Effective electron mass among crystals that contain germanium

Target: an effective electron mass of 0.350 mₑ, within 0.020 mₑ. Candidates: 11 crystals that contain germanium. Method: PBE in CP2K 2026.2, one calculation at a time. Each candidate has a known minimum direct gap from earlier work. The values are these:

```
candidate,structure,minimum direct gap (eV)
Li4SiGeTe6,Cm,1.02
GeO2,C2/c,3.29
HfTi2Ge3O9,P4/mmm,1.63
Ca2HfGeO6,P4/mmm,2.43
Si5Ge3,Amm2,0.63
GeC2O6,C222,3.88
SiGe2SnS5,Cm,1.14
ZrPtGe,half-Heusler,1.77
HfSiGeO6,P2,4.49
Al2SiGeO7,Cm,3.40
Ge3TeSeS,Cm,0.58
```

For crystals that contain germanium, a larger minimum direct gap mostly goes with a larger effective electron mass. We use this to pick the next candidate.

The first candidate is Ge3TeSeS. Its effective electron mass comes out at 0.187 mₑ. The result is below the target. So the next pick is HfTi2Ge3O9, with a larger minimum direct gap of 1.63 eV. It gives 0.274 mₑ. Draw a straight line through the last two results. The target falls at a minimum direct gap of roughly 2.55 eV. Next: Ca2HfGeO6, with 2.43 eV. It gives 0.333 mₑ. Ca2HfGeO6 reaches the target with 0.333 mₑ.